We have 14 crystals of space group Pc. We want one whose band gap is 0.93 eV, give or take 0.10 eV. Candidates are calculated one by one with r2SCAN in VASP 6.6.1. Each candidate's mean nearest-neighbour distance is already known from earlier work. Here they are.

| candidate | mean nearest-neighbour distance (Å) |
|---|---|
| HfVO4 | 1.90 |
| Zn2SiGeAs4 | 2.39 |
| HfTiS4 | 2.46 |
| AlGaCu2Te4 | 2.59 |
| HfSnS4 | 2.54 |
| Ti2SiGe3 | 2.58 |
| TaNbW2Si6Ge2 | 2.64 |
| ZnAg2SiSO3 | 1.94 |
| Zn2SiGeSb4 | 2.61 |
| Li2MgSnSe3S | 2.47 |
| Zn2SiGeP4 | 2.28 |
| ZrTiO4 | 1.92 |
| Zn2SiGeN4 | 1.83 |
| ZnCdSiGeO6 | 1.88 |

Among crystals of space group Pc, a larger mean nearest-neighbour distance mostly goes with a smaller band gap. We use this to choose the next candidate. The first candidate is Zn2SiGeP4. Its band gap comes out at 1.33 eV. Too high. The next candidate should have a larger mean nearest-neighbour distance. We take Zn2SiGeAs4 (2.39 Å), which gives 0.93 eV. The search ends with Zn2SiGeAs4, at 0.93 eV, after two runs.